### Which pressure gives ZnGa2SiO6 (P-6m2) the volume per atom I want

The question here is which pressure gives ZnGa2SiO6 (P-6m2) a volume per atom of 9.776 Å³, within 0.030 Å³. I calculated it with r2SCAN+D3(BJ) in VASP. I have 0, 2, 4 and 8 GPa to choose from when setting up runs, and nothing in between.

Starting at 0 GPa, I get 10.332 Å³. The result so far is too high. Since pressure lowers the volume per atom, I moved to 4 GPa, which gives 10.003 Å³. Drawing a straight line through the last two results puts the target near 6.8 GPa. So next is 8 GPa, giving 9.771 Å³. That is within the tolerance, so the search ends here.

Below is the full list of runs, in the same order as I carried them out.

| pressure (GPa) | volume per atom (Å³) |
|---|---|
| 0 | 10.332 |
| 4 | 10.003 |
| 8 | 9.771 |